Goal: find the share of O replaced by Se at which Cu2O (Pn-3m) has a lattice parameter a of 4.719 Å, give or take 0.050 Å. Method: r2SCAN0 in the unnamed code. For this check, the available settings are 0, 25, 50, 75 and 100 %, so the answer has to come from one of those.

First run at 100 %: 5.202 Å. The value from the first run is too high, and that run used the end setting of the range. So the only settings worth trying are on the opposite side. With 50 % the result is 4.713 Å.

That meets the target of 4.719 Å within the tolerance. The search is finished. An interpolation between runs puts exactly 4.719 Å at about 50.6 %.